The question is which of 8 crystals of space group R3 that contain oxygen has a band gap of 4.88 eV, to within 0.10 eV. We answer it with PBEsol0 calculations in VASP, one candidate at a time. We use crystal structures that were previously relaxed with PBEsol.

The table below lists the mean atomic mass of each candidate, which is known beforehand.

| candidate | mean atomic mass (u) |
|---|---|
| Y3ScO6 | 41 |
| AlGa2InO6 | 38 |
| ScAl3O6 | 22 |
| ScAlIn2O6 | 40 |
| Al3BiO6 | 39 |
| Mg2TiSiO6 | 22 |
| HfNiBi2O6 | 75 |
| Sc2AlGaO6 | 28 |

We rely on earlier results for crystals of space group R3 that contain oxygen, in which a higher mean atomic mass mostly accompanies a smaller band gap, to select among the candidates.

A first calculation for Mg2TiSiO6 gives 5.97 eV. To bring the value down, we select AlGa2InO6, whose mean atomic mass of 38 u is higher, and obtain 5.07 eV. The last two results place the target at a mean atomic mass of about 41 u on a straight line. Nearest among the remaining crystals is Y3ScO6 (41 u), which gave 6.88 eV. The calculation for Y3ScO6 runs against the rule of thumb and moves away from the target, so factors besides mean atomic mass play a role. We continue. Since the result is too high, the next candidate has a higher mean atomic mass. For HfNiBi2O6 (75 u), we obtain 4.90 eV. This crystal therefore matches the target of 4.88 eV, and the search stops after four runs.